### Selecting from crystals of two elements by longitudinal speed of sound

We searched 12 crystals of two elements for one with a longitudinal speed of sound of 4.478 km/s, to within 0.100 km/s. Candidates were calculated one after the other with SevenNet-0 in SevenNet. For each candidate, the volume per atom is already known from earlier calculations, as listed below.

| candidate | structure | volume per atom (Å³) |
|---|---|---|
| MnAl3 | Cu3Au type | 14.1 |
| InRh | CsCl type | 17.0 |
| Ni3Cu | Cu3Au type | 11.0 |
| CdF2 | fluorite | 13.7 |
| Nb3Sb | Pm-3n | 18.7 |
| Ga2Au | antifluorite | 20.0 |
| Mg3P2 | P-3m1 | 19.6 |
| Ni4N | R-3m | 9.9 |
| Ni2Ru3 | P4/mmm | 12.8 |
| RbCl | rock salt | 37.8 |
| InSb | wurtzite | 36.6 |
| HfAg3 | Cu3Au type | 18.6 |

The choice is guided by earlier results for crystals of two elements: those with a larger volume per atom mostly have a lower longitudinal speed of sound.

1. Starting with Ga2Au, we obtain a longitudinal speed of sound of 2.849 km/s.
2. The result falls short of the target, which points to a crystal with a smaller volume per atom. For Ni4N, with 9.9 Å³, the value is 6.464 km/s.
3. From the last two results, a straight line suggests a volume per atom of about 15.4 Å³. The nearest candidate still available is MnAl3, with 14.1 Å³, and its result is 5.226 km/s.
4. Fitting a straight line to the last two results gives a volume per atom of about 16.6 Å³ for the target. The next candidate is InRh (17.0 Å³), the nearest one remaining, which gives 4.436 km/s.

This crystal satisfies the target of 4.478 km/s, which ends the search.